## Tuning the mean nearest-neighbour distance of W3MoO12 (I4mm) through the pressure

The question here is at which pressure the mean nearest-neighbour distance of W3MoO12 (I4mm) comes to 1.8654 Å, to within 0.0007 Å. Calculations with MACE-MPA-0 in MACE are used to find it. The settings open to us are limited to 0, 3, 6 and 12 GPa, so only these can be considered.

We begin at 0 GPa, which gives 1.8675 Å.

We know that pressure usually brings the atoms closer together. With the current value too high, this points to 3 GPa as the next setting, and the run there gives 1.8655 Å. The value at 3 GPa, 1.8655 Å, lies within the tolerance, and we stop here after two runs.